Out of 11 crystals with the zinc-blende structure, one with a band gap of 4.6 eV is wanted, within 0.1 eV. The band gap of each candidate is calculated separately, with revPBE in ABINIT. For each candidate, the mean nearest-neighbour distance has been calculated before. These values are collected in the table below.

```
candidate  mean nearest-neighbour distance (Å)
InN                                       2.20
InP                                       2.60
SiC                                       1.90
BP                                        1.97
GaP                                       2.40
InSb                                      2.90
AlAs                                      2.49
InAs                                      2.70
SiSn                                      2.65
ZnTe                                      2.70
BN                                        1.57
```

For crystals with the zinc-blende structure, earlier results indicate that the band gap is mostly smaller where the mean nearest-neighbour distance is larger. The choice of candidates follows this trend. The first candidate is SiC, and its band gap comes out at 1.4 eV. This is too low, so the next candidate has a smaller mean nearest-neighbour distance: BN, whose mean nearest-neighbour distance is 1.57 Å. It gives 4.6 eV. The result lies within the tolerance, which makes this the crystal the search set out to find.